It was to be found which of 10 crystals of space group P6_3/mmc reaches a mean nearest-neighbour distance of 2.51 Å, within 0.03 Å. For this, the candidates were calculated one at a time with SevenNet-l3i5, using SevenNet.

For each candidate, the mean atomic mass, which was known beforehand, is given in the following table.

\begin{tabular}{lr}
\hline
candidate & mean atomic mass (u) \\
\hline
Hf3Al3C5 & 61.5 \\
LiAuSn & 107.5 \\
Zr2Al3C4 & 34.6 \\
KCuAs & 59.2 \\
CoNiSi & 48.6 \\
AlNi3 & 50.8 \\
Fe3Re & 88.4 \\
LaAlSe3 & 80.6 \\
Zr3Al3C5 & 37.7 \\
ZnAg3 & 97.2 \\
\hline
\end{tabular}

The candidates were chosen with the help of earlier results for crystals of space group P6_3/mmc, in which a higher mean atomic mass mostly goes together with a larger mean nearest-neighbour distance. The first candidate taken was KCuAs, and its mean nearest-neighbour distance came out as 2.76 Å. Too high a result was obtained, and the next candidate, Zr3Al3C5, was picked for its lower mean atomic mass of 37.7 u. Its result is 2.15 Å. By a linear estimate through the last two results, the target lies at a mean atomic mass of about 50.4 u. Among the remaining candidates, AlNi3 is closest, at 50.8 u, and gave 2.50 Å. This lies within the tolerance, and the search was stopped after three runs, with this crystal as the result.